Target: a shear modulus of 153.69 GPa within 5.00 GPa. Candidates: 15 crystals of space group Pa-3. Calculations: PBEsol, VASP, one at a time.

For each candidate, the formation energy is already available from earlier calculations:

| candidate | formation energy (eV/atom) |
|---|---|
| FeS2 | -0.7111 |
| NiP2 | -0.4779 |
| PtSb2 | -0.5049 |
| CdSe2 | -0.3198 |
| OsS2 | -0.5070 |
| PdSe2 | -0.3004 |
| CuSe2 | -0.1126 |
| RuSe2 | -0.4868 |
| PtSe2 | -0.2436 |
| PtAs2 | -0.5501 |
| ZnSe2 | -0.3369 |
| NiAs2 | -0.2915 |
| SnO2 | -1.6953 |
| CoSe2 | -0.3774 |
| InAs | -0.1055 |

Earlier results for crystals of space group Pa-3 show that those with a higher formation energy mostly have a lower shear modulus. This guides the choice among the candidates. The first candidate is PtSe2. Its shear modulus: 38.31 GPa. The result falls short of the target. Next: FeS2, whose formation energy is lower (-0.7111 eV/atom). Result: 151.83 GPa. The target is 153.69 GPa, and this crystal meets it. Total: two runs.